**Screening of crystals that contain zinc for a target Debye temperature**

Among 8 crystals that contain zinc, a crystal with a Debye temperature of 295.8 K (tolerance 4.0 K) was sought. Each candidate was calculated in turn with SevenNet-l3i5 in SevenNet 0.13.0. The mean atomic mass was known for each candidate in advance:

\begin{tabular}{lr}
\hline
candidate & mean atomic mass (u) \\
\hline
Zn2Cd2Te2SeS (Amm2) & 90.2 \\
MgSc3ZnAlO8 (R3m) & 27.1 \\
ZnCd3F8 (Cmmm) & 46.2 \\
Zn2Be2TeSe3 (Pmm2) & 64.2 \\
ZnCdCu2O4 (Pm) & 46.1 \\
ZnNiAgPd (Cm) & 84.6 \\
ZnCd3O4 (P-43m) & 58.3 \\
MgZnRh4O8 (F-43m) & 45.0 \\
\hline
\end{tabular}

For crystals that contain zinc, earlier results indicated that the Debye temperature was mostly lower where the mean atomic mass was higher. The search made use of this.

The first candidate was Zn2Be2TeSe3, with a Debye temperature of 288.1 K. With the result too low, the search moved to a lower mean atomic mass: ZnCd3O4 (58.3 u), which gave 257.4 K. With ZnCd3O4, the value moved away from the target even though the mean atomic mass suggested otherwise. The search continued with this in mind. Since the value fell short of the target, ZnCd3F8 was chosen for its lower mean atomic mass of 46.2 u. The result was 293.5 K. The requirement was met, and no further crystals were examined.